For LiCo2S2O2 (Cm), the biaxial strain in the (001) plane is sought at which the volume per atom equals 11.93 Å³ within 0.01 Å³. The search uses PBEsol as implemented in VASP. The set of permitted settings is limited to 0, +0.8, +1.6 and +2.4 %, and any run must use one of these.

The first run, at 0 %, gives 11.67 Å³. It is known that stretching a crystal usually gives it more volume. With the present value too low, the search therefore moves to +0.8 %, which returns 11.75 Å³. On a linear estimate from the two most recent runs, the target lies near +2.60 %. A run at +2.4 %, the nearest available setting, gives 11.93 Å³. This is within tolerance of the target, so the search ends here.